**Finding the biaxial strain in the (010) plane that gives Mg2ZnO3 (Immm) a target band gap**

At which biaxial strain in the (010) plane does the band gap of Mg2ZnO3 (Immm) come to 2.986 eV, within 0.010 eV? We answer this with calculations using PBE in ABINIT. We first relax all structures with PBEsol and then run the calculations on them. The setup permits runs at -2.4, -1.6, -0.8 and 0 %. No intermediate or further settings enter the calculation.

At 0 %, the first calculation yields 2.884 eV. The value from the first run is too low. That run used an extreme setting, so the search moves to the one side left open and tries -0.8 %. The result is 2.985 eV. This is close enough to the target of 2.986 eV, and the protocol ends after two runs.